Which of 14 crystals of space group R-3m has an elastic constant C11 of 269 GPa, to within 10 GPa? We calculate the elastic constant C11 for one candidate at a time, using PET-OMat-S in UPET. The table below lists, for each candidate, the volume per atom obtained in earlier calculations.

| candidate | volume per atom (Å³) |
|---|---|
| Zr3Ge3N8 | 12.20 |
| LiGaS2 | 16.79 |
| Mg3ZnSe4 | 20.55 |
| LaCo2Si | 17.44 |
| NbNiSi4 | 15.05 |
| Li2Al4NiPt | 13.42 |
| LaNdBi2 | 35.77 |
| Zr5Si2C3 | 15.65 |
| Ta2Nb2WGe5 | 18.11 |
| K4CuP2 | 34.02 |
| VCr4N5 | 8.79 |
| AlGaPt | 17.76 |
| Ga2TeN | 17.76 |
| V3Mo2N5 | 9.33 |

For crystals of space group R-3m, earlier results indicate that volume per atom and elastic constant C11 mostly run against each other. A larger volume per atom tends to mean a smaller value of elastic constant C11, and we let this steer the search.

We start with AlGaPt, for which the calculation gives 150 GPa. Since the result is too low, we choose VCr4N5, whose volume per atom of 8.79 Å³ is smaller. The calculation gives 394 GPa. If the last two results are joined by a straight line, the target falls at a volume per atom of about 13.39 Å³. The remaining candidate closest to this is Li2Al4NiPt, with 13.42 Å³, and we find 220 GPa. A straight line through the last two results puts the target at a volume per atom of about 12.12 Å³. Of the candidates left, Zr3Ge3N8 comes nearest with 12.20 Å³, and it gives 267 GPa. We have therefore found the crystal we were looking for, after four runs in total.